Among 11 crystals that contain zinc I want to find one with a formation energy of -0.603 eV/atom, within 0.090 eV/atom. The formation energy is computed with PBEsol in CP2K for one candidate after another. From earlier calculations I already know the mean nearest-neighbour distance of each candidate:

```
candidate   structure  mean nearest-neighbour distance (Å)
Zn5Te2Se2S        R3m                                2.455
HfZnO3            R3c                                2.000
ZnHgSe2          R-3m                                2.705
Zn3P2           P-3m1                                2.464
MgZn2CdS4        P3m1                                2.372
Ba2ZnWS6        Fm-3m                                2.585
Zn2PHS5           P-1                                1.966
LiZnPTe4          I-4                                2.558
ZnSiN2            R3m                                1.785
Nb4ZnPt          C2/m                                2.795
HfZn2SiO6          R3                                1.866
```

Within crystals that contain zinc, earlier results point to a trend: the mean nearest-neighbour distance and the formation energy mostly increase together. I choose the next candidate with this in mind.

My first choice is ZnHgSe2, with a result of -0.223 eV/atom. Too high, then. I move to LiZnPTe4, whose mean nearest-neighbour distance is smaller at 2.558 Å, and get -0.247 eV/atom. Since the value lies above the target, I choose a crystal with a smaller mean nearest-neighbour distance. This is Zn5Te2Se2S (2.455 Å), which gives -0.530 eV/atom. That meets the target -0.603 eV/atom within the tolerance, so the search ends with this crystal.